# Search over strain along [1-100] under uniaxial stress for a target density of Ga2TeSe (P-6m2)

The task is to find the strain along [1-100] under uniaxial stress at which Ga2TeSe (P-6m2) has a density of 5.36 g/cm³, within 0.01 g/cm³. The calculations use PBE+D3(BJ) in the unnamed plane-wave code. Runs are possible only at -3, -2, -1 and 0 %.

A first calculation at 0 % yields 5.28 g/cm³. So far the value is too low. It is known that stretching a crystal usually lowers its density. This points to −1 % as the next setting. The result is 5.31 g/cm³.

Joined by a straight line, the last two runs reach the target at about −2.7 %. So the next run is at −3 %, the nearest setting available. It gives 5.36 g/cm³. This meets the target of 5.36 g/cm³. The search took three runs.